This search finds the strain along [001] under uniaxial stress for which Ba2TiSnO6 (P4/mmm) reaches a transverse strain of 0.344 %, with a tolerance of 0.070 %. Runs use rigid-ion Morse in LAMMPS. Only the following settings are available for runs: -2.4, -1.2, +1.2 and +2.4 %.

The first run, at +2.4 %, gives -0.702 %. The value is too low. Since a crystal that is stretched in one direction usually shrinks across it, the next run uses +1.2 %, which gives -0.361 %. A straight-line estimate gives about -1.3 %. The nearest setting, -1.2 %, yields 0.380 %. This is close enough to 0.344 %. The search is complete.